The question here is what pressure brings the volume per atom of VReSe4 (P-6m2) to 17.889 Å³, within 0.100 Å³. Runs with rev-vdW-DF2 in VASP 6.6.1 are used to find it. The settings covered by the runs are 0, 1.5, 3, 4.5 and 6 GPa. No other settings can be checked with this data.

A first run is made at 3 GPa. It gives 18.545 Å³.

We know that pressure lowers the volume per atom. With the value so far too high, the next run is placed at 6 GPa. It gives 17.841 Å³.

This is within the tolerance, and the search ends after two runs.

An interpolation between the runs puts the setting for exactly 17.889 Å³ at about 5.80 GPa.